Which share of Ge replaced by Si gives GeSn (R3m) the wanted formation energy

Target: a formation energy of 0.1437 eV/atom, within 0.0060 eV/atom, for GeSn (R3m). Setting varied: share of Ge replaced by Si. Method: PET-OMat-S in UPET. Calculations are available only at 0, 40, 60, 80 and 100 %.

At 80 %, the first run yields 0.1979 eV/atom. This is too high, and a single run does not show which way to go. A second run at 100 % gives 0.2151 eV/atom. By a linear estimate the target lies at about 17 %. The run at 0 %, the nearest setting, gives 0.0857 eV/atom. A straight line through the last two runs reaches the target at about 45 %. The nearest available setting, 40 %, gives 0.1401 eV/atom. The value falls within the tolerance, and no further runs are needed.